The following question is considered: at which biaxial strain in the (0001) plane is a mean nearest-neighbour distance of 2.924 Å obtained for GeSn2Te2Se (P3m1), within 0.001 Å? It is answered by calculations with PBEsol in VASP 6.6.1. The settings open to calculation are restricted to -0.5, 0, +0.5 and +1 %.

A value of 2.943 Å results from the first run, at +1 %. Because the current result is too high and stretching a crystal usually moves its atoms apart, the search proceeds to 0 %. The value found there is 2.930 Å. If the last two runs are joined by a straight line, the target is reached at about -0.46 %. The nearest setting that can be used is -0.5 %, where the value is 2.924 Å. With this result the target of 2.924 Å is reached within the tolerance, and the search is ended.

For reference, the runs are summarised below in the sequence in which they were made.

```
strain (%)	mean nearest-neighbour distance (Å)
1	2.943
0	2.930
-0.5	2.924
```